### Choosing the biaxial strain in the (001) plane for a desired density in Fe2Co3Ni3 (P-4m2)

At which biaxial strain in the (001) plane does the density of Fe2Co3Ni3 (P-4m2) come to 9.12 g/cm³, within 0.01 g/cm³? This is determined here with PBEsol calculations carried out in VASP. It should be kept in mind that the runs are restricted to the settings 0, +0.75, +1.5 and +2.25 %.

The initial run is made at +2.25 % and gives 8.98 g/cm³. Stretching a crystal usually lowers its density, as is known from physics. With the current value too low, this fixes the side on which the next setting lies, and +0.75 % was therefore run. Its result was 9.07 g/cm³.

Drawing a straight line through the last two runs places the target near -0.08 %. The closest setting that can be used is 0 %, and there the result is 9.12 g/cm³. With this result the target of 9.12 g/cm³ is met within the tolerance, and the search ends.